The task is to find the share of Mg replaced by Ni for which the lattice parameter a of MgO (rock salt) equals 4.2281 Å, allowing 0.0030 Å. Runs are done with rigid-ion Morse in LAMMPS 22 Jul 2025. Possible settings for the runs: 0, 25, 50 and 100 % only.

Starting at 0 % gives 4.2402 Å. An end setting was used first and its value is too high. Only one side is left to search, and 25 % comes next, with 4.2271 Å.

Inside the tolerance, so search finished. Total: two runs. The runs, interpolated, would give exactly 4.2281 Å at about 23.1 %.